## Locating a crystal with a chosen effective hole mass among crystals of three elements

Among 9 crystals of three elements, we look for one with an effective hole mass of 1.121 mₑ, within 0.040 mₑ, calculating the effective hole mass with PBE in CP2K 2026.2 for one candidate at a time. Before the calculations reported here, each structure was relaxed with r2SCAN.

We start from the band gap values of the candidates, which earlier calculations have already provided.

```
candidate         band gap (eV)
GaInP2 (Cm)                0.56
LiTaN2 (R-3m)              1.48
Mg3Zn5Te8 (Pm)             1.48
SiGe3O8 (P2)               2.52
Al2GaSb3 (Imm2)            0.78
K3NbSe4 (R3c)              1.74
Y2Mg3Sb4 (P-43m)           1.04
SnSiO3 (P2/c)              2.49
Ta5NbO15 (P1)              2.89
```

Earlier results for crystals of three elements show that those with a larger band gap mostly have a larger effective hole mass, and we use this to guide the choice among them. The search starts with Mg3Zn5Te8, which gives 0.306 mₑ. The result falls short of the target, which points to a larger band gap. We therefore take SnSiO3 (2.49 eV) and obtain 1.286 mₑ. Since the value is too high, the next candidate should have a smaller band gap. We chose K3NbSe4, with 1.74 eV, and found 1.140 mₑ. The result falls within the tolerance, so this is the crystal the search was after.